Among 12 crystals that contain phosphorus, one with a Young's modulus of 43.91 GPa within 5.00 GPa is sought. PET-OMat-S calculations in UPET, one candidate at a time. Each candidate's formation energy is already known from earlier calculations:

\begin{tabular}{lrr}
\hline
candidate & structure & formation energy (eV/atom) \\
\hline
MgSiP2 & I-42d & -0.433 \\
GaIn7Sb7P & Cm & -0.113 \\
GaAlP2 & P3m1 & -0.520 \\
Sc2AlBP4 & Cm & -0.512 \\
AlGa2In2P5 & R3m & -0.356 \\
Al2GaP2N & Imm2 & -0.513 \\
Na5Sb5P6H2 & Cm & -0.075 \\
AlIn5P6 & Pmm2 & -0.292 \\
In2SbP & P-4m2 & -0.126 \\
Nb3AsP2 & Cc & -0.868 \\
Al3Ga3SbP5 & P3m1 & -0.403 \\
AlSb2P3 & I-4m2 & 0.118 \\
\hline
\end{tabular}

The search is guided by earlier results for crystals that contain phosphorus: where the formation energy is higher, the Young's modulus is mostly lower.

1. First candidate: AlIn5P6, 85.09 GPa.
2. Above the target, so a higher formation energy is tried next. GaIn7Sb7P, at -0.113 eV/atom, gives 52.47 GPa.
3. Linear estimate: formation energy of about -0.066 eV/atom. Closest remaining candidate Na5Sb5P6H2 (-0.075 eV/atom) gives 30.60 GPa.

The results and the search rule point to a formation energy between -0.113 eV/atom and -0.075 eV/atom. No untried candidate falls inside that range, so the search stops here. The closest was GaIn7Sb7P, at 52.47 GPa.